Among 8 crystals of space group P-4m2 that contain tin, we look for a longitudinal speed of sound of 7.49 km/s within 0.10 km/s, calculating one candidate after another with r2SCAN in VASP 6.6.1.

Earlier calculations give the volume per atom of each candidate:

| candidate | volume per atom (Å³) |
|---|---|
| GeSnPb2 | 35.2 |
| SiSn3 | 31.2 |
| Ge3Sn | 25.8 |
| Si7Sn | 21.7 |
| CdSnAs2 | 28.4 |
| Si2GeSn | 24.2 |
| Si3Sn | 23.5 |
| SiGe2Sn | 24.8 |

Among crystals of space group P-4m2 that contain tin, a larger volume per atom has mostly gone with a lower longitudinal speed of sound in earlier results, and the search uses this as a guide.

The calculation for CdSnAs2, the first candidate, yields a longitudinal speed of sound of 3.99 km/s. The value is short of the target, so we pick Si7Sn, whose volume per atom is smaller at 21.7 Å³. The calculation gives 7.46 km/s. The result is close enough to 7.49 km/s, and this crystal completes the search.